At which biaxial strain in the (11-20) plane does the mean nearest-neighbour distance of Mg2Cd2HgSe5 (P3m1) reach 2.661 Å, within 0.002 Å? Calculations with MACE-MPA-0 in MACE answer this. Only the settings -1.5, 0, +1.5 and +3 % are available for calculation.

We start at 0 % and obtain 2.650 Å. So far the result is too low, and physics points the way: stretching a crystal usually moves its atoms apart. The search therefore tries +3 % and obtains 2.674 Å. Drawing a straight line through the two latest points puts the target near +1.4 %. At +1.5 %, the nearest setting we can use, the value is 2.662 Å. This one is within the tolerance, and the search finishes.